Search over biaxial strain in the (010) plane for a target strain normal to the plane of AlGa4InN6 (Cm)

Goal: the biaxial strain in the (010) plane at which the strain normal to the plane of AlGa4InN6 (Cm) reaches -1.1 %, within 0.1 %. Calculations use PET-OMat-S in UPET. Calculations can be done for -2, -1, +1 and +2 % and for no other settings.

First setting -1 %. The value comes out as 0.6 %.

Current value: too high. Since a crystal that is stretched in a plane usually gets thinner across it, the search moves toward +2 %. The run at +2 % gives -1.0 %. The target was -1.1 %. This result is within the tolerance. No further runs are needed.